## Finding the biaxial strain in the (0001) plane that gives SrCaF4 (R-3m) the wanted minimum optical phonon frequency

The question here is which biaxial strain in the (0001) plane gives SrCaF4 (R-3m) a minimum optical phonon frequency of 117.7 cm⁻¹, within 0.4 cm⁻¹, and we settled it with PBEsol calculations in Quantum ESPRESSO. Calculations are available only at -1.5, 0, +1.5 and +3 %, so the answer is limited to these settings.

The first run, at 0 %, gives 115.4 cm⁻¹. This is too low, and since one run does not show which way to go, we made a second run at +3 %, which gives 109.3 cm⁻¹. A linear estimate from the last two runs points to about -1.1 %. We used -1.5 %, as near to this as possible, and found 117.4 cm⁻¹. This lies within the tolerance around the target of 117.7 cm⁻¹, so the search ends after three runs.